# Locating a required minimum direct gap among crystals that contain arsenic

This search aims to identify, among 11 crystals that contain arsenic, one whose minimum direct gap equals 0.814 eV within 0.090 eV. The minimum direct gap of each candidate is computed individually with RPBE in GPAW. All calculations used structures that had previously been relaxed with PBEsol. Values of mean atomic mass, already available for each candidate, are as follows.

```
candidate            mean atomic mass (u)
GaBAs2 (P-4m2)                         58
Li2NbAsO6 (R3)                         28
LiInAsCl (R3m)                         58
AlAs (wurtzite)                        51
K4ZnAs2 (R-3m)                         53
Al6Sb3As2P (Cm)                        59
Ga3As2P (P6_3mc)                       65
SbAsTe2S (Cm)                          97
LiIn3As2Se2 (P-4m2)                    82
Al3AsP2 (C222)                         36
Si2As3PO14 (P1)                        27
```

In earlier results for crystals that contain arsenic, the mean atomic masses and minimum direct gaps mostly move in opposite directions: a higher mean atomic mass goes with a smaller minimum direct gap. The search draws on this.

The first crystal taken up is LiIn3As2Se2, and its minimum direct gap is found to be 0.537 eV. This is below the target, so a crystal with a lower mean atomic mass is taken next. The choice is Al6Sb3As2P, whose mean atomic mass is 59 u, and it gives 0.554 eV. Since the value falls short of the target, the next candidate should have a lower mean atomic mass. The calculation for K4ZnAs2, whose mean atomic mass is 53 u, gives 1.097 eV. To bring the result down, a candidate with a higher mean atomic mass is needed. The next calculation is for GaBAs2, with a mean atomic mass of 58 u, and gives 0.754 eV. The crystal thus meets the target of 0.814 eV, and the search concludes.